**Identifying a crystal with the required band gap from among crystals that contain aluminium**

We require a crystal, from 9 crystals that contain aluminium, whose band gap is 1.08 eV (tolerance 0.04 eV). Each candidate is calculated in turn with VASP at the vdW-DF-cx level. The crystal structures were relaxed beforehand with PBEsol. For guidance, the mean atomic mass of each candidate, already known, is tabulated below.

\begin{tabular}{lrr}
\hline
candidate & structure & mean atomic mass (u) \\
\hline
LaYAl2O6 & R32 & 38 \\
GaAlSb2 & P3m1 & 85 \\
AlW2 & Fmmm & 132 \\
Sr2TaAlO6 & P4/mmm & 48 \\
Al3Pt2 & P-3m1 & 94 \\
YAl7N8 & P4/mmm & 24 \\
TiAlW4 & Cmmm & 135 \\
AlMo3 & Fm-3m & 79 \\
GaAlSb2 & P-4m2 & 85 \\
\hline
\end{tabular}

Earlier results for crystals that contain aluminium show that those with a higher mean atomic mass mostly have a smaller band gap. This guides the choice of candidates.

Al3Pt2 was calculated first and gives 0.00 eV. Next comes AlMo3, chosen for its lower mean atomic mass of 79 u because the last result was too low, and it yields 0.00 eV. The value falls short of the target. We therefore moved to Sr2TaAlO6, whose mean atomic mass is lower at 48 u, and obtained 1.10 eV. The result lies within tolerance of the target of 1.08 eV, so the search closes with this crystal.